A hunt through crystals that contain cadmium for a target minimum direct gap

Among 11 crystals that contain cadmium, we calculate the minimum direct gap of one candidate at a time with HSEsol in VASP 6.6.1, looking for one within 0.03 eV of 1.60 eV. The atomic positions and cell shapes come from an earlier relaxation with PBE.

What we already know is the mean atomic mass of each crystal:

| candidate | structure | mean atomic mass (u) |
|---|---|---|
| ZnCdTe2 | P3m1 | 108 |
| BaCd2TeC | P3m1 | 100 |
| MgZn5Cd2Se8 | P3m1 | 75 |
| ZnCdSeS | Pmm2 | 72 |
| CdPbTeSe | P3m1 | 132 |
| CdTe | wurtzite | 120 |
| CdS | wurtzite | 72 |
| MgCd3S4 | Amm2 | 61 |
| Cd2SeS | Cm | 84 |
| Cd2SeS | P-4m2 | 84 |
| Cd2SeS | P3m1 | 84 |

For crystals that contain cadmium, earlier results show that mean atomic mass and minimum direct gap tend to move in opposite directions: a higher mean atomic mass mostly means a smaller minimum direct gap. We use this to pick the next candidate. The first candidate is MgZn5Cd2Se8, with a minimum direct gap of 1.78 eV. The value lies above the target. A crystal with a higher mean atomic mass should help, so Cd2SeS (Cm) (84 u) is next, giving 1.60 eV. So this is the crystal we set out to find, and it took two runs to get there.